Screening crystals of two elements by effective electron mass

Which of 8 crystals of two elements has an effective electron mass of 0.14 mₑ, within 0.02 mₑ? The effective electron mass is calculated with RPBE in GPAW, one candidate at a time. From previous calculations, the band gap of every candidate is known. The table lists them.

| candidate | band gap (eV) |
|---|---|
| PbSe (rock salt) | 0.572 |
| PbTe (rock salt) | 0.915 |
| MgTe (zinc blende) | 2.400 |
| Y2O3 (R-3c) | 4.692 |
| SiC (wurtzite) | 2.375 |
| PbS (rock salt) | 0.645 |
| ZnTe (zinc blende) | 1.065 |
| TiO2 (Fd-3m) | 3.212 |

Among crystals of two elements, a larger band gap has mostly gone with a larger effective electron mass in earlier results. That is used here to pick candidates. We start with Y2O3. Its effective electron mass comes out at 0.52 mₑ. The result is above the target. Moving to a smaller band gap, we try TiO2 (3.212 eV), which gives 0.99 mₑ. Here the rule of thumb fails: TiO2 lands further from the target. Band gap is clearly only part of the picture. The search continues. Since the value exceeds the target, the next candidate should have a smaller band gap. This is PbSe, at 0.572 eV, which yields 0.15 mₑ. That matches 0.14 mₑ closely enough, so this crystal is the one.